At which biaxial strain in the (100) plane does the volume per atom of W2Mo2SeS7 (Cm) reach 17.2 Å³, within 0.1 Å³? Calculations with PET-OMat-S+D3(BJ) in UPET 0.3.1 answer this. Runs are possible only at -2.4, -1.2, 0, +1.2 and +2.4 %.

The search starts at +2.4 % with a result of 18.5 Å³. So far the value is too high. Given that stretching a crystal usually gives it more volume, 0 % is run next and produces 17.8 Å³. The last two runs give a linear estimate of about −2.1 %, so the next run is at −2.4 %, the nearest available setting. It gives 17.2 Å³. This is within the tolerance, so the search ends.